At which share of Ge replaced by Ti does the lattice parameter b of GeO2 (Pbcn) reach 5.3432 Å, within 0.0050 Å? Calculations with PET-MAD-S 1.6 in UPET 0.3.1 are used to find it. Runs are possible at 0, 25, 50, 75 and 100 % only.

A first calculation at 50 % yields 5.3694 Å. The value is too high, and a single point gives no direction. A second run at 75 % gives 5.4400 Å.

That moved away from the target. The next run is on the other side, at 25 %, and gives 5.3565 Å. The direction was right, but the step was too short. Continuing to 0 % gives 5.3339 Å. The search ends without a match. Interpolating linearly between 0 % and 25 % puts 5.3432 Å near 10 %, but no available setting lies there. 0 % comes closest, at 5.3339 Å.